Worked example: the share of S replaced by As at which ReMo3S8 (Pmm2) reaches a given distance to the site's neighbours

The task is to find the share of S replaced by As at which ReMo3S8 (Pmm2) has a distance to the site's neighbours of 2.4780 Å, within 0.0300 Å. Each trial is an r2SCAN+D3(BJ) calculation in VASP. Only the settings 0, 3.12, 6.25 and 12.5 % can be computed. Intermediate values are not available.

We begin at 12.5 % and obtain 2.5495 Å. The opening run, at an extreme setting, gave too high a value. That leaves settings on a single side. Next is 6.25 %, with a result of 2.5382 Å. Not far enough yet, although the direction is right. A run further on, at 3.12 %, returns 2.5332 Å. Since the last step helped without reaching the target, we carry on to 0 % and find 2.3833 Å. Between 0 % and 3.12 % there are no further settings, and although their results straddle 2.4780 Å, neither is close enough. We report 3.12 % as the closest, at 2.5332 Å. Drawing a straight line between the two results, the target would be met at about 2.0 %.

Below, the runs just described are set out in the order in which they were carried out.

```
share replaced (%)  mean distance to neighbours (Å)
12.5                                         2.5495
6.25                                         2.5382
3.12                                         2.5332
0                                            2.3833
```